For SbAsTe2S (R3m), the pressure that brings the density to 6.614 g/cm³ within 0.020 g/cm³ was sought through calculations with LDA in GPAW 26.7.0. Only the values 0, 1, 2, 3 and 4 GPa can be sampled in the calculations.

At 0 GPa, the first calculation yielded 6.260 g/cm³. Because pressure raises the density, a value that is too low indicates on which side the next setting should lie. Accordingly, 1 GPa was tried, with a result of 6.392 g/cm³. By a linear estimate, the target is reached at about 2.7 GPa. The run at the nearest setting, 3 GPa, yielded 6.608 g/cm³. With this, the target was reached to within the tolerance after three runs in total.

The table below gives every run in the sequence in which it was carried out.

```
pressure (GPa)  density (g/cm³)
0                         6.260
1                         6.392
3                         6.608
```